**Mean nearest-neighbour distance of Ca2LiOsO6 (Fm-3m) versus pressure: search for a target value**

For Ca2LiOsO6 (Fm-3m), the pressure giving a mean nearest-neighbour distance of 2.027 Å (within 0.002 Å) is determined by PET-OMAD-S calculations in UPET. Results can be obtained for 0, 3, 6 and 12 GPa, but not for intermediate or other settings.

We start at 0 GPa and obtain 2.038 Å.

As the value is too high and pressure usually brings the atoms closer together, the next run uses 3 GPa. The result is 2.027 Å.

The result meets the target of 2.027 Å within tolerance, so the search stops here, after two runs.